The biaxial strain in the (0001) plane is varied until the maximum zone-centre phonon frequency without LO shift of SiS2 (CdI2 type) equals 477.67 cm⁻¹ to within 2.00 cm⁻¹. Each run is a calculation with MACE-MPA-0+D3(BJ) in MACE 0.3.16. Calculations are available only at the following settings: -1.5, 0, +1.5 and +3 %.

Starting at 0 %, the value obtained is 490.28 cm⁻¹. Being above the target, this result calls for a second run to show the direction of change. At -1.5 %, the value is 503.67 cm⁻¹. Fitting a straight line to the two most recent runs gives an estimate of about +1.4 %. The nearest setting that can be used is +1.5 %, where the result is 477.23 cm⁻¹. This is sufficiently close to 477.67 cm⁻¹, and the search concludes at this point.